Selecting among crystals that contain lithium by maximum zone-centre phonon frequency without LO shift

This section records a search among 9 crystals that contain lithium for one with a maximum zone-centre phonon frequency without LO shift of 317.4 cm⁻¹, with a tolerance of 20.0 cm⁻¹. Candidates are calculated one after another with PET-OMat-S using UPET 0.3.1.

The table below gives the bulk modulus of each candidate, taken from earlier calculations.

```
candidate          bulk modulus (GPa)
LiNi3C (Pm-3m)                    170
Li3Ge2 (P4/mbm)                    34
Li2MnCl4 (Cmmm)                    24
LiZnPO4 (I-4)                      62
Li4InH4 (I4/m)                     37
Li2Cu2WS4 (I-42m)                  47
Li2Al3Ga (Pmmm)                    45
Li2Ag (P6/mmm)                     33
LiFeAsO4 (I-4)                     52
```

Earlier results for crystals that contain lithium show that those with a higher bulk modulus mostly have a higher maximum zone-centre phonon frequency without LO shift. This trend, which holds for crystals that contain lithium, guides the choice of candidates.

First, Li2Al3Ga is calculated, giving a maximum zone-centre phonon frequency without LO shift of 509.8 cm⁻¹.

Too high, so the search moves to a lower bulk modulus. Li2MnCl4, at 24 GPa, yields 327.7 cm⁻¹.

This is the crystal sought, as its value is close enough to 317.4 cm⁻¹.